The thickness of a film with (010) faces at which CdGeN2 (Pna2_1) reaches a target mean nearest-neighbour distance

For CdGeN2 (Pna2_1), we search for the thickness of a film with (010) faces at which the mean nearest-neighbour distance equals 1.917 Å within 0.004 Å. All runs use HSE06 in the unnamed code. Only 3.4, 6.9, 10.3 and 13.7 Å are available as settings for the runs.

We start at 6.9 Å and obtain 1.895 Å. This falls short of the target, and one point cannot tell the direction. A second run at 13.7 Å gives 1.925 Å. The target lies between the results at 6.9 Å and 13.7 Å, so we run at 10.3 Å, between them. It gives 1.915 Å. The run at 10.3 Å gives 1.915 Å and meets the target.